## Screening films with (11-20) faces by ionisation energy

Which of 13 films with (11-20) faces has an ionisation energy of 4.67 eV, within 0.07 eV? The ionisation energy was calculated with LDA in GPAW, one candidate at a time. The crystal structures were relaxed beforehand with r2SCAN, a different method from the one used for the values here.

The band gap of each candidate is known from earlier calculations and listed below.

```json
[
  {"candidate": "RbAsF6(11-20)", "crystal structure": "R-3", "film": "11.4 Å", "band gap (eV)": 5.3},
  {"candidate": "ZnHgSeS(11-20)", "crystal structure": "R3m", "film": "8.1 Å", "band gap (eV)": 1.1},
  {"candidate": "Si3Ge4C(11-20)", "crystal structure": "P3m1", "film": "3.7 Å", "band gap (eV)": 0.7},
  {"candidate": "YH2Cl(11-20)", "crystal structure": "P6/mmm", "film": "15.2 Å", "band gap (eV)": 0.6},
  {"candidate": "SrAlSnH(11-20)", "crystal structure": "P3m1", "film": "8.9 Å", "band gap (eV)": 0.4},
  {"candidate": "AlSb(11-20)", "crystal structure": "wurtzite", "film": "13.0 Å", "band gap (eV)": 1.0},
  {"candidate": "Al3BiSbAs(11-20)", "crystal structure": "P3m1", "film": "4.3 Å", "band gap (eV)": 1.6},
  {"candidate": "MgBeSe2(11-20)", "crystal structure": "P3m1", "film": "11.6 Å", "band gap (eV)": 2.8},
  {"candidate": "Al2AsP(11-20)", "crystal structure": "R3m", "film": "7.9 Å", "band gap (eV)": 1.2},
  {"candidate": "ZnCdTe2(11-20)", "crystal structure": "P3m1", "film": "4.4 Å", "band gap (eV)": 2.3},
  {"candidate": "Ca2PI(11-20)", "crystal structure": "R-3m", "film": "8.6 Å", "band gap (eV)": 1.4},
  {"candidate": "AlBN2(11-20)", "crystal structure": "P3m1", "film": "8.6 Å", "band gap (eV)": 2.8},
  {"candidate": "Si3Sn(11-20)", "crystal structure": "P3m1", "film": "10.0 Å, H-capped", "band gap (eV)": 1.0}
]
```

For films with (11-20) faces, previous calculations suggest a simple rule: where the band gap is larger, the ionisation energy is mostly higher. The next candidate is picked accordingly. Starting with ZnCdTe2(11-20), the calculated ionisation energy is 5.84 eV. Too high, so we looked for a smaller band gap. The choice is Al2AsP(11-20), whose band gap is 1.2 eV, and the result is 5.72 eV. Since the value is too high, the next candidate should have a smaller band gap. That is SrAlSnH(11-20), at 0.4 eV, and it yields 4.12 eV. A linear estimate from the last two results points to a band gap near 0.7 eV. The closest remaining candidate is Si3Ge4C(11-20), at 0.7 eV, which yields 4.98 eV. A straight-line estimate through the last two results lands at a band gap of about 0.6 eV. Since YH2Cl(11-20), at 0.6 eV, is closest among the rest, it was run next and gave 4.68 eV. That matches the target of 4.67 eV, and the search ends with this crystal.